**How the thickness of a film with (11-20) faces is chosen to give CoCu (WC type) a wanted mean nearest-neighbour distance**

At which thickness of a film with (11-20) faces does the mean nearest-neighbour distance of CoCu (WC type) come to 2.4201 Å, within 0.0010 Å? This is found out here by a series of calculations with MEAM, carried out in LAMMPS. For this question, the settings at which runs can be carried out are 5, 6.2, 7.5 and 8.7 Å, and no others.

The first run is made at 8.7 Å, and a value of 2.4395 Å is obtained. A value that is too high was found at the first setting, which lies at the edge of the available range. All remaining candidates are on one side of it. 7.5 Å is therefore chosen, and the result is 2.4293 Å.

The last step went in the right direction but not far enough. The next run is therefore made further on, at 6.2 Å, and gives 2.4273 Å. The target has not yet been reached, although the last step went the right way. A run further on, at 5 Å, gives 2.4195 Å. The result is close enough to the target, 2.4201 Å, and no further runs are needed. In total, four runs were made.